To find a crystal among 10 crystals that contain antimony with an entropy at 298 K of 13.46 J/(K·mol of atoms) (within 1.00 J/(K·mol of atoms)), I calculated candidates one at a time using PBEsol in VASP.

For each candidate, the mean nearest-neighbour distance is available from earlier calculations:

```
candidate,mean nearest-neighbour distance (Å)
BaSb2O6 (P-31m),2.0848
B2SbAs (R3m),2.1157
Al3InSb4 (R3m),2.6844
Ta3Sb (Pm-3n),2.6984
LiSbTe2 (R-3m),2.9943
InSb (wurtzite),2.8212
Ba2Mg4Sb3As (Cm),2.9186
B4SbP3 (P-43m),2.0162
Al2SbP (R-3m),2.6126
NiCuSb2 (P-3m1),2.5640
```

Among crystals that contain antimony, a larger mean nearest-neighbour distance mostly goes with a higher entropy at 298 K, at least in earlier results. That is a useful guide here.

For Al2SbP, the first candidate, the calculation gives 32.45 J/(K·mol of atoms).

With the last result too high, BaSb2O6 follows (mean nearest-neighbour distance 2.0848 Å, which is smaller), and it gives 21.28 J/(K·mol of atoms).

Since the result is above the target, I picked B4SbP3, with a smaller mean nearest-neighbour distance of 2.0162 Å, and got 12.77 J/(K·mol of atoms).

With that, the search is over, since this crystal meets the target within tolerance.